Problem: 8 bismuth-doped crystals are candidates for a change in volume per atom of 2.2 %, within 0.1 %. We calculate them one by one with N12 in VASP.

Below, distance to the site's neighbours for each candidate, taken from earlier calculations.

| candidate | crystal structure | defect | mean distance to neighbours (Å) |
|---|---|---|---|
| Ge | diamond | Bi-doped, cell of 32 atoms | 2.7215 |
| Ca3SiO | Imma | Bi-doped, cell of 40 atoms | 3.3723 |
| ZnGeAs2 | I-42d | Bi-doped, cell of 32 atoms | 2.7374 |
| ZrSiO4 | I4_1/amd | Bi-doped, cell of 48 atoms | 2.0268 |
| Cu2HgSnSe4 | I-42m | Bi-doped, cell of 40 atoms | 2.7630 |
| Cu2ZnSnSe4 | I-42m | Bi-doped, cell of 40 atoms | 2.8054 |
| Ti2AlN | P6_3/mmc | Bi-doped, cell of 32 atoms | 2.7171 |
| Cu | fcc | Bi-doped, cell of 27 atoms | 2.6800 |

Earlier results for bismuth-doped crystals show that a larger distance to the site's neighbours mostly goes with a smaller change in volume per atom. This guides the choice.

1. First, Bi-doped Cu. Its change in volume per atom comes out as 5.3 %.
2. To bring the value down, we choose a larger distance to the site's neighbours. Bi-doped Ca3SiO has 3.3723 Å and gives 1.3 %.
3. Too low, so the next pick has a smaller distance to the site's neighbours: Bi-doped Cu2ZnSnSe4, 2.8054 Å, giving 4.3 %.

Solution. To reach 2.2 %, the wanted crystal would need a distance to the site's neighbours between 2.8054 Å and 3.3723 Å, as follows from the results and the search rule. No untried candidate falls in this interval, and the search closes here. The closest value obtained was 1.3 %, for Bi-doped Ca3SiO.